## A search over share of Se replaced by S for a target density in PbSe (rock salt)

The question is at which share of Se replaced by S the density of PbSe (rock salt) reaches 7.7 g/cm³, within 0.1 g/cm³. We answer it with PBEsol calculations in VASP 6.6.1. No settings other than 0, 25, 50, 75 and 100 % can be used for a run.

At 25 %, the first calculation gives 8.2 g/cm³. That is too high. With one run we cannot tell which way to go, so a second run is made at 0 %. It gives 8.3 g/cm³. The last step went the wrong way. We turn around and try 50 %, on the other side. It gives 8.0 g/cm³. A straight line through the last two runs reaches the target at about 100 %. The nearest available setting is 100 %, which gives 7.7 g/cm³. The result is within the tolerance, which completes the search. In total we made four runs.